Using VASP 6.6.1 with r2SCAN, a series of runs is made to locate the share of Sr replaced by Ca at which the lattice parameter a of SrSe (rock salt) matches 6.19 Å to within 0.02 Å. The set of permitted settings is limited to 0, 25, 75 and 100 %, and any run must use one of these.

The first run, at 100 %, gives 5.94 Å.

The first run was made at one end of the range of settings, and its value came out too low. Only settings on one side of it therefore remain, so 75 % was run next, giving 6.04 Å.

Fitting a straight line to the last two results puts the target at roughly 37 %. The closest setting that can be used is 25 %, and it gives 6.20 Å.

The target is reached to within tolerance, and the search ends.